How a crystal with a target bulk modulus is picked out from crystals of space group P4/m

Here it is shown how one of 15 crystals of space group P4/m can be found with a bulk modulus within 5 GPa of 75 GPa. Each calculation is made with MACE-MPA-0 in MACE and covers a single candidate. For each candidate, the volume per atom has been calculated before. The values are as follows.

<table>
<tr><th>candidate</th><th>volume per atom (Å³)</th></tr>
<tr><td>ReWS6</td><td>21.16</td></tr>
<tr><td>Sr2ZrPbO6</td><td>14.89</td></tr>
<tr><td>Sr2ZrSnO6</td><td>14.08</td></tr>
<tr><td>Sc8AlInN10</td><td>11.30</td></tr>
<tr><td>Li2TaAsO6</td><td>10.63</td></tr>
<tr><td>CaHfB4C4</td><td>9.36</td></tr>
<tr><td>Y4AlPd4Bi</td><td>22.61</td></tr>
<tr><td>Ti4NbRu5</td><td>14.85</td></tr>
<tr><td>Al5CoNi4</td><td>11.93</td></tr>
<tr><td>HfGe2SnO6</td><td>12.87</td></tr>
<tr><td>Sr2HfTiO6</td><td>13.10</td></tr>
<tr><td>Fe5CuRh4</td><td>13.47</td></tr>
<tr><td>CaTaB4C4</td><td>8.98</td></tr>
<tr><td>Hf4AlNi4Sn</td><td>16.49</td></tr>
<tr><td>Li2ZrWO6</td><td>12.23</td></tr>
</table>

In earlier results for crystals of space group P4/m, crystals with a larger volume per atom mostly showed a lower bulk modulus. Candidates are therefore picked with this trend in mind. The first candidate is CaTaB4C4, for which a bulk modulus of 206 GPa is obtained. The result lies above the target. For this reason ReWS6 is taken next, as its volume per atom is larger (21.16 Å³). A value of 86 GPa is obtained. By a linear estimate through the last two points, a volume per atom of about 22.28 Å³ would be needed. Of the candidates not yet calculated, Y4AlPd4Bi comes nearest, at 22.61 Å³, and its result is 76 GPa. Since the result is close enough to the target, 75 GPa, this crystal is taken as the answer.